Using PBE+D3(BJ) in VASP 6.6.1, we look for the biaxial strain in the (0001) plane at which the strain normal to the plane of MoTeSe (P6_3mc) comes to −0.44 %, with a tolerance of 0.04 %. Only the settings -1, -0.5, +0.5 and +1 % are open to us for calculations.

At +0.5 %, our first run yields −0.22 %. The current value is too high, and a crystal that is stretched in a plane usually gets thinner across it. The next setting is therefore +1 %. It returns −0.43 %. The result falls within the tolerance, so no further run is needed.